The question addressed here is which biaxial strain in the (0001) plane brings the volume per atom of CuIr (WC type) to 13.16 Å³, to within 0.02 Å³, and it is answered by a series of PBEsol calculations with GPAW. Within the present set of calculations, the setting can take only the values 0, +0.75, +1.5 and +2.25 %, and values in between are not accessible.

A first calculation at 0 % gives a value of 13.05 Å³. As the current result is too low and stretching a crystal usually gives it more volume, the search continues on the side this indicates, with +1.5 %. That run gives 13.29 Å³. From a straight line through the last two points, the target should lie at about +0.69 %. The closest setting that can be used is +0.75 %, which yields 13.17 Å³. With 13.17 Å³ at +0.75 %, the target of 13.16 Å³ is met, and the search ends after three runs.